We searched 10 crystals that contain nitrogen for a band gap of 5.2 eV (tolerance 0.2 eV), calculating one candidate after another with GLLB-SC in GPAW. Before the calculations, the structures were relaxed using rev-vdW-DF2. For all candidates the mean atomic mass is already available:

```
candidate,structure,mean atomic mass (u)
Ge2NF,Aem2,44.6
Ge2NF,Pmn2_1,44.6
AlB2N3,Cmcm,15.1
AlB3N4,Pm,14.4
InB7N8,Amm2,18.9
AlB3P2N2,P3m1,18.7
B8PN7,Fmm2,13.5
GaB5P3N3,P-6m2,21.6
AlBN2,P-3m1,16.5
BN,P-6m2,12.4
```

For crystals that contain nitrogen, earlier results show that a higher mean atomic mass mostly goes with a smaller band gap. The choice of candidate follows this.

The first candidate is Ge2NF (Aem2), with a band gap of 1.3 eV. The value is too low, so the next candidate, GaB5P3N3, has a lower mean atomic mass (21.6 u). It yields 1.0 eV. GaB5P3N3 does not follow the rule of thumb: its result lies further from the target, so the mean atomic mass alone is not enough. We continued. Since the value falls short, we chose BN, with a lower mean atomic mass of 12.4 u, and obtained 7.2 eV. From the last two runs, a linear estimate points to a mean atomic mass of about 15.4 u. AlB2N3, with 15.1 u, is closest among the rest and yields 4.8 eV. A straight line through the last two results puts the target at a mean atomic mass of about 14.6 u. Of those left, AlB3N4 comes nearest (14.4 u), and it gives 5.1 eV. This meets the target of 5.2 eV, so it is the crystal in question.